I want to know at which pressure the minimum optical phonon frequency of Mg2Sn (antifluorite) comes to 163 cm⁻¹, within 2 cm⁻¹. To find out, I run CHGNet 0.3.0 calculations in the chgnet package. For this question, I am limited to 0, 1, 2 and 3 GPa.

I begin at 2 GPa, which gives 181 cm⁻¹. That is too high, and a single run does not tell me which way to go, so I make a second run at 0 GPa. It gives 157 cm⁻¹. The target lies between the results at 0 GPa and 2 GPa, so I try 1 GPa, which lies between them. It gives 163 cm⁻¹. That is close enough to the target of 163 cm⁻¹, and I stop after three runs.